At which pressure does the change in volume per atom of AlCdSbS4 (I-4) reach -4.3 %, within 0.5 %? Calculations with PBE in SIESTA answer this. Calculations are available only at the following settings: 1.5, 3, 4.5 and 6 GPa.

Our starting point is 4.5 GPa, which gives -11.4 %. This is too low, and a single run does not show which way to go. So a second run is made at 6 GPa. It gives -14.2 %. From a straight line through the two most recent results, the target lies at about 0.7 GPa. So the next run is at 1.5 GPa, the nearest available setting. It gives -4.6 %. That is close enough to -4.3 %, and the search stops after three runs.